The search here runs through 11 crystals of four elements, looking for a shear modulus of 19.35 GPa within 3.00 GPa. Each candidate is calculated in turn with MACE-MPA-0+D3(BJ), using MACE 0.3.16. The table below lists the formation energy of each candidate, taken from earlier calculations.

| candidate | structure | formation energy (eV/atom) |
|---|---|---|
| Mg4SiSnO8 | F-43m | -2.7197 |
| MgCd3Se2S2 | Cmm2 | -0.8070 |
| TaNbTl2O6 | P4/mmm | -2.2606 |
| Sr2ZrHfO6 | C2/m | -3.5685 |
| K3Na3Sb2O8 | P2 | -1.8070 |
| TiPbSeO2 | P4/mmm | -1.7311 |
| MgZnCd2Te4 | Cm | -0.4608 |
| Sc2GaInO6 | Cm | -2.7833 |
| Li2SnS2O | P1 | -1.2990 |
| Zr2TiSe3S3 | P3m1 | -1.4108 |
| LaAl2BiO6 | P-3m1 | -2.7316 |

A useful pattern holds for crystals of four elements in earlier results: a higher formation energy mostly comes with a lower shear modulus.

1. To begin, MgCd3Se2S2 is calculated. Its shear modulus is 12.58 GPa.
2. Since the value is below the target, Li2SnS2O follows, its formation energy of -1.2990 eV/atom being lower. It returns 17.31 GPa.

That matches the target of 19.35 GPa, so this crystal is the one sought.